Finding the biaxial strain in the (0001) plane that gives Al2GaInO6 (P-3m1) a chosen volume per atom

The volume per atom of Al2GaInO6 (P-3m1) should come to 10.45 Å³, within 0.02 Å³. The question is which biaxial strain in the (0001) plane achieves this. Runs with PBE in VASP are used to find out. Settings are fixed in advance. They are -0.8, 0, +0.8 and +1.6 %, and runs are possible at these only.

The first run is at 0 %. It gives 10.56 Å³. So far the result is too high. Since stretching a crystal usually gives it more volume, the search moves to -0.8 %. That run gives 10.45 Å³. The target is met. The search ends here, after two runs.